### Which pressure gives Rh (hcp) the wanted lattice parameter a

For Rh (hcp), the pressure is sought that brings the lattice parameter a to 2.676 Å, within 0.001 Å, using MEAM calculations in LAMMPS 22 Jul 2025. The accessible settings are limited to 0, 1.5, 3, 4.5 and 6 GPa.

Run one, at 4.5 GPa: 2.668 Å. The current value is too low, and pressure usually shortens the lattice parameters. This points to 3 GPa as the next setting. It gives 2.672 Å. A straight line through the two latest results meets the target near 1.5 GPa, so the next run uses 1.5 GPa and gives 2.677 Å. The result lies close enough to 2.676 Å, within the tolerance, and the search is complete.